The aim of this part of the work was to locate the pressure for which the lattice parameter a of Ni3B (Pnma) equals 5.080 Å within a tolerance of 0.003 Å. The calculations were carried out with LDA in VASP 6.6.1. Since runs are possible only at 0, 3, 6 and 12 GPa, the answer is restricted to these values.

The first calculation, at 12 GPa, gives 5.027 Å.

It is known that pressure usually shortens the lattice parameters. As the current result was too low, this pointed to 6 GPa as the next setting, and the run there gave 5.060 Å.

The straight line defined by the last two results crosses the target at approximately 2.4 GPa, so the next run was made at 3 GPa, the nearest available setting. It yields 5.078 Å.

The result is thus within the tolerance, and the search concluded after three runs in total.

For completeness, every run discussed in this section is collected in the following table, arranged in the order in which it was carried out.

| pressure (GPa) | a (Å) |
|---|---|
| 12 | 5.027 |
| 6 | 5.060 |
| 3 | 5.078 |